The task is to find one of 8 nickel-doped crystals that contain zinc whose substitution energy is -0.658 eV, within 0.070 eV. The substitution energy is obtained from calculations with MACE-MPA-0 in MACE, made for a single candidate at a time.

For each of the candidates, the change in volume per atom has been determined in previous calculations. The values are as follows.

\begin{tabular}{lrrr}
\hline
candidate & crystal structure & defect & change in volume (\%) \\
\hline
ZnSnP2 & I-42d & Ni-doped, cell of 32 atoms & -1.74 \\
ZnTe & wurtzite & Ni-doped, cell of 36 atoms & -0.89 \\
Cu2ZnSnS4 & I-4 & Ni-doped, cell of 32 atoms & -1.45 \\
Zn2Al7 & P-31m & Ni-doped, cell of 27 atoms & -2.18 \\
ZnCu2GeTe4 & I-42m & Ni-doped, cell of 32 atoms & -0.73 \\
Cu2ZnSnSe4 & I-42m & Ni-doped, cell of 32 atoms & -0.75 \\
LiZnFe2As2 & P4mm & Ni-doped, cell of 24 atoms & -1.46 \\
Zn & hcp & Ni-doped, cell of 36 atoms & -4.02 \\
\hline
\end{tabular}

Among nickel-doped crystals that contain zinc, a larger change in volume per atom has mostly gone together with a higher substitution energy in earlier results. The search makes use of this tendency.

1. For the first candidate, Ni-doped Cu2ZnSnSe4, the substitution energy is found to be 0.470 eV.
2. The value is above the target, and the next candidate is therefore Ni-doped Zn2Al7, whose change in volume per atom of -2.18 % is smaller. Its result is -0.712 eV.

The value lies within the tolerance, so this is the crystal the search was meant to find.